At which strain along [1-100] under uniaxial stress does the transverse strain of SiC (R3m) hit -0.154 %, within 0.020 %? We find out by running PET-MAD-S 1.6+D3(BJ) calculations in UPET. Keep in mind that the calculations can only be done at -1, -0.5, +0.5 and +1 %.

First up is +0.5 %, giving -0.081 %.

So far the result is too high. We know that a crystal that is stretched in one direction usually shrinks across it, so that points to +1 % as the next setting. It gives -0.157 %.

The search ends here, since this is within the tolerance. Total: two runs.

For the record, an interpolation between runs puts exactly -0.154 % at about +0.980 %.